### Selecting, from crystals of space group P-4m2, a crystal of given shear modulus

Which of 9 crystals of space group P-4m2 has a shear modulus of 76.67 GPa, within a tolerance of 3.00 GPa? To answer this, the shear modulus of individual candidates is calculated in turn with PBEsol in Quantum ESPRESSO.

Previous calculations have established the mean nearest-neighbour distance of each candidate. The table below presents these values.

| candidate | mean nearest-neighbour distance (Å) |
|---|---|
| ZnCd2HgSe4 | 2.572 |
| InB3P4 | 2.052 |
| GaBN2 | 1.703 |
| Ga2SbAs | 2.523 |
| ScAl5N6 | 1.919 |
| ScIn5N6 | 2.139 |
| Al2SbAs | 2.532 |
| Mn2SeO | 2.081 |
| B2SbAs | 2.140 |

In selecting candidates, use is made of the observation, based on earlier results for crystals of space group P-4m2, that a larger mean nearest-neighbour distance is mostly associated with a lower shear modulus.

For Mn2SeO, the first crystal considered, the shear modulus comes out as 25.70 GPa. To raise the result, a candidate with a smaller mean nearest-neighbour distance is selected, namely GaBN2 (1.703 Å). It yields 178.20 GPa. A straight line through the last two results places the target at a mean nearest-neighbour distance of about 1.955 Å. Of the remaining candidates, ScAl5N6 comes nearest, with 1.919 Å, and it gives 84.74 GPa. The result is above the target, which points to a crystal with a larger mean nearest-neighbour distance. For InB3P4, with a mean nearest-neighbour distance of 2.052 Å, the value obtained is 82.50 GPa. After four runs, the search ends without a match. The results so far, read together with the rule that guided the search, place the wanted crystal at a mean nearest-neighbour distance between 2.052 Å and 2.081 Å. However, none of the remaining candidates falls within this interval. The closest result was that of InB3P4, at 82.50 GPa, against a target of 76.67 GPa.